There are 13 crystals with the half-Heusler structure to choose from, and the goal is a minimum optical phonon frequency of 268.9 cm⁻¹ within 7.0 cm⁻¹. Candidates are calculated in turn with LDA in VASP.

Earlier calculations already provide the mean nearest-neighbour distance of all candidates:

\begin{tabular}{lr}
\hline
candidate & mean nearest-neighbour distance (Å) \\
\hline
AlCuRh & 2.41 \\
ZrPtSi & 2.62 \\
HfNF & 2.19 \\
LiCdN & 2.27 \\
HfPtGe & 2.63 \\
MgCdGe & 2.73 \\
MgAgSb & 2.78 \\
NiPtSi & 2.39 \\
NiGeAs & 2.47 \\
IrMoSi & 2.51 \\
FeSiAs & 2.36 \\
CdAgSb & 2.81 \\
LiZnN & 2.08 \\
\hline
\end{tabular}

In earlier results for crystals with the half-Heusler structure, the mean nearest-neighbour distance and the minimum optical phonon frequency mostly move in opposite directions. A larger mean nearest-neighbour distance therefore points to a lower minimum optical phonon frequency, and that guides the choice. For NiPtSi, the first candidate, the result is 195.8 cm⁻¹. The result is below the target, so I moved to a crystal with a smaller mean nearest-neighbour distance, namely HfNF at 2.19 Å. It gives 269.7 cm⁻¹. The value is acceptably close to 268.9 cm⁻¹, which makes this crystal the answer.